Goal: find the biaxial strain in the (001) plane that gives Zr2HfTiN4 (Pmm2) a density of 8.81 g/cm³, to within 0.03 g/cm³. Each run is a PBEsol calculation in Quantum ESPRESSO 7.5. Calculations exist for -2, -1, 0, +1 and +2 % and for no other settings.

First run: 0 %, giving 8.69 g/cm³.

So far the result is too low. We know that stretching a crystal usually lowers its density. This points to -1 %, which gives 8.82 g/cm³.

That matches 8.81 g/cm³ within the tolerance, and the search is done.

For exactly 8.81 g/cm³, interpolation gives about -0.92 %.